The aim is to find, among 11 films with (010) faces, one with an ionisation energy of 7.37 eV, within 0.09 eV. Candidates are calculated one by one with AM05 in SIESTA 5.4.2. Before these calculations, each structure was relaxed with PBEsol.

Earlier calculations give the band gap of each candidate:

```
candidate        crystal structure              film  band gap (eV)
CdHg2Te3(010)                 Imm2             6.9 Å            1.4
YTaO4(010)                    P2/c            10.8 Å            4.1
VTlO3(010)                    Pbcm            16.4 Å            2.7
SiGe(010)                     C2/c  11.8 Å, H-capped            1.0
Ge2PNO(010)                     Cc             6.2 Å            1.3
MgSiN2(010)                 Pna2_1            12.9 Å            3.2
MgSnO2(010)                 P2_1/m             7.0 Å            1.7
BaAg2SnSe4(010)               I222             3.7 Å            2.0
SrCaCd4Sb4(010)               C2/m             7.0 Å            0.5
SiSn(010)                       Cm   4.2 Å, H-capped            1.9
GaInS3(010)                     Cc             6.7 Å            1.7
```

The choice is guided by earlier results for films with (010) faces: where the band gap is larger, the ionisation energy is mostly higher as well.

Starting with MgSnO2(010) gives 4.33 eV.

Below the target. YTaO4(010) has a larger band gap, 4.1 eV, and gives 7.37 eV.

This crystal meets the target of 7.37 eV, and the search ends after two runs.